Locating a target ionisation energy within films with (110) faces

Objective: identify which of 11 films with (110) faces has an ionisation energy of 4.5 eV, within 0.1 eV. The ionisation energy is calculated for one candidate at a time with r2SCAN in VASP. The geometries are those obtained from an earlier relaxation with PBE. For each candidate, the band gap from earlier calculations is as follows.

| candidate | crystal structure | film | band gap (eV) |
|---|---|---|---|
| TiNiSi(110) | half-Heusler | 7.9 Å | 0.219 |
| NaLiSe(110) | – | 10 Å, Li at the surface | 2.767 |
| Na2Se(110) | – | 10 Å, Na at the surface | 2.547 |
| LiPN2(110) | I-42d | 9.7 Å | 3.347 |
| BN(110) | zinc blende | 5.1 Å | 3.169 |
| Rb2BrCl(110) | P4/mmm | 5.8 Å | 4.696 |
| KCl(110) | CsCl type | 16.3 Å | 5.056 |
| GaInN2(110) | I-42d | 6.8 Å | 1.040 |
| SiGe(110) | zinc blende | 6.0 Å, H-capped | 1.795 |
| AlAs(110) | zinc blende | 4.1 Å | 2.271 |
| SiO2(110) | I-4 | 18.8 Å | 4.316 |

For films with (110) faces, earlier results indicate that band gap and ionisation energy mostly rise together: a larger band gap goes with a higher ionisation energy. This relation is used to select candidates.

For AlAs(110), the first crystal calculated, the ionisation energy comes out as 5.9 eV.

Since the value exceeds the target, the search moves to a smaller band gap. TiNiSi(110), at 0.219 eV, gives 4.2 eV.

Assuming a linear relation between the last two points gives 0.581 eV. The remaining candidate closest to this in band gap is GaInN2(110) (1.040 eV). Its value is 5.6 eV.

Search terminated without result. From the results so far and the search rule, the sought crystal should have a band gap between 0.219 eV and 1.040 eV. None of the untried candidates falls in this interval. Closest value obtained: 4.2 eV, for TiNiSi(110).